**Screening single layers that contain bromine by effective electron mass**

An effective electron mass of 0.4 mₑ, within 0.1 mₑ, is wanted from one of 10 single layers that contain bromine. Calculations with PBE in VASP test the candidates one after another. The table below shows the minimum direct gap of each candidate, as found in earlier calculations.

```
candidate	minimum direct gap (eV)
MgSnBr6	2.1
GaAgBr4	1.5
HgSnBr6	1.9
ZnCdBr4	3.3
CdSnBr6	2.0
ZnSnBr6	2.0
MgCdBr4	3.4
CuAuBr2O4	0.7
BrO3	1.0
GaCuBr4	0.5
```

For single layers that contain bromine, earlier results show that a larger minimum direct gap mostly goes with a smaller effective electron mass. This guides the choice.

First comes HgSnBr6, with a result of 1.3 mₑ.

That is too high. So we take a crystal with a larger minimum direct gap: ZnCdBr4, at 3.3 eV. It gives 0.4 mₑ.

So this crystal is the one. The search took two runs.